The formation energy of AlGa2InSb4 (Cm) as a function of share of Sb replaced by As

The aim here is to find the share of Sb replaced by As at which the formation energy of AlGa2InSb4 (Cm) reaches -0.35 eV/atom, within 0.01 eV/atom. The calculations use SevenNet-l3i5 in SevenNet. Only the settings 0, 25, 50, 75 and 100 % were available for the calculations.

At 0 %, the first calculation gives -0.14 eV/atom. Our first run used the outermost setting there is, and the value it gave is too high. That leaves just one side to explore, so we move on to 50 %, which yields -0.24 eV/atom. The direction was right, the step too small. At 75 %, further on, the result is -0.29 eV/atom. The step helped but fell short, so we push on to 100 %. The result is -0.35 eV/atom. The result is within the tolerance, so the search is complete after four runs in total.